# Adjustment of the density of Si2GeN4 (Pm) through the share of Si replaced by Sn

The aim is to identify the share of Si replaced by Sn for which the density of Si2GeN4 (Pm) equals 5.539 g/cm³ to within 0.070 g/cm³. This is addressed by calculations with SevenNet 0.13.0 at the SevenNet-l3i5+D3(BJ) level. Only the settings 0, 25, 50, 75 and 100 % could be sampled in the runs.

Starting at 100 %, the calculation yields 5.738 g/cm³. A value that was too high was obtained at the extreme setting used first, so that only one side of the range was left to be searched. The calculation with 75 % gave 5.403 g/cm³. No setting was found within the tolerance. The target, 5.539 g/cm³, falls between the values for the neighbouring settings 75 % and 100 %, of which 75 % comes closest with 5.403 g/cm³. A straight line between them gives the target at approximately 85 %.